Search over 11 crystals of two elements for a refractive index of 2.271, within 0.060. One PBE+D3(BJ) calculation per candidate, run in Quantum ESPRESSO. Structures were relaxed beforehand with PBEsol.

Known minimum direct gaps of the candidates, from earlier calculations:

<table>
<tr><th>candidate</th><th>structure</th><th>minimum direct gap (eV)</th></tr>
<tr><td>BP</td><td>zinc blende</td><td>3.43</td></tr>
<tr><td>AlP</td><td>zinc blende</td><td>3.22</td></tr>
<tr><td>La2O3</td><td>P-3m1</td><td>3.99</td></tr>
<tr><td>AgCl</td><td>rock salt</td><td>3.21</td></tr>
<tr><td>RbCl</td><td>rock salt</td><td>5.06</td></tr>
<tr><td>GaP</td><td>zinc blende</td><td>1.89</td></tr>
<tr><td>NaCl</td><td>rock salt</td><td>5.20</td></tr>
<tr><td>GaN</td><td>wurtzite</td><td>1.98</td></tr>
<tr><td>BN</td><td>wurtzite</td><td>8.35</td></tr>
<tr><td>Cs2O</td><td>R-3m</td><td>1.56</td></tr>
<tr><td>MgF2</td><td>rutile</td><td>7.11</td></tr>
</table>

Among crystals of two elements, a larger minimum direct gap has mostly gone with a lower refractive index in earlier results. The search uses this to pick candidates. First candidate: GaN, refractive index 2.411. Above target. Next is AgCl, with a larger minimum direct gap of 3.21 eV: 2.294. The result is close enough to 2.271, and the search ends with this crystal.